**Finding the biaxial strain in the (0001) plane that gives Al3InAsN3 (P3m1) the wanted density**

The question is at which biaxial strain in the (0001) plane the density of Al3InAsN3 (P3m1) reaches 4.45 g/cm³, within 0.01 g/cm³. We answer it with PBEsol calculations in VASP. Runs exist for 0, +1, +2 and +3 %. Those are the only settings we can pick from.

We start at 0 % and get 4.56 g/cm³.

The current value is too high. It is known that stretching a crystal usually lowers its density. Following that, the next setting is +1 %, with a result of 4.50 g/cm³.

A straight line through the last two results hits the target at roughly +1.8 %. The nearest setting to that is +2 %, which gives 4.45 g/cm³.

That is within the tolerance, so the search ends here, after three runs.

For reference, here is every run in the order it was made.

| strain (%) | density (g/cm³) |
|---|---|
| 0 | 4.56 |
| 1 | 4.50 |
| 2 | 4.45 |